We look for the share of Hf replaced by Zr at which the lattice parameter c of CaHfN2 (R-3m) reaches 16.7542 Å, within 0.0030 Å, and answer this with r2SCAN calculations in the unnamed code. At present the workflow accepts just the settings 0, 33.3, 66.7 and 100 %.

We start at 33.3 % and get 16.7622 Å. Since the value is too high and one point gives no direction, we make a second run at 66.7 %. It yields 16.7761 Å. Drawing a straight line through the last two results, we expect the target at about 14 %. The closest setting we can use is 0 %, which gives 16.7479 Å. Neither 0 % nor 33.3 % reaches the tolerance, although 16.7542 Å lies between their results. The search therefore stops with 0 % as the nearest setting, giving 16.7479 Å, and estimates by a straight line that the target falls at about 15 %.

The following table collects every run from the steps above in the order we carried them out.

```
share replaced (%)	c (Å)
33.3	16.7622
66.7	16.7761
0	16.7479
```